There are 14 crystals that contain potassium to choose from, and the goal is a bulk modulus of 82.20 GPa within 4.00 GPa. Candidates are calculated in turn with PBEsol in the unnamed plane-wave code.

Earlier calculations give the formation energy for every candidate, listed below.

```
candidate          structure  formation energy (eV/atom)
K4Na2MnCl8            I4/mmm                       −1.75
KZnF3       cubic perovskite                       −2.56
KNaY4Cu2S8              Amm2                       −1.71
KYF4                    R-3m                       −3.71
RbK5F6                  C2/m                       −2.70
K4CdAs2                 R-3m                       −0.39
KAg2Cl3                 Immm                       −0.92
K2MnCoF6              P4/mmm                       −2.32
KBaTa2O6               Fm-3m                       −2.90
K2BiSbTe4               C2/m                       −0.55
K4BrCl3                 R-3m                       −1.96
K2TaBiO6              P4/mmm                       −1.92
K2TiSb2S6                P-3                       −0.92
KNaAl2Te4               I422                       −0.70
```

The choice follows a trend seen in earlier results for crystals that contain potassium: those with a higher formation energy mostly have a lower bulk modulus.

1. Starting with K4CdAs2, the calculated bulk modulus is 15.85 GPa.
2. The result is below the target, so I moved to a crystal with a lower formation energy, namely KNaY4Cu2S8 at −1.71 eV/atom. It gives 57.59 GPa.
3. Drawing a straight line through the last two results gives a formation energy of roughly −2.49 eV/atom. The closest remaining match is KZnF3 at −2.56 eV/atom, with a result of 79.86 GPa.

With this result inside the tolerance, the search is complete after three runs.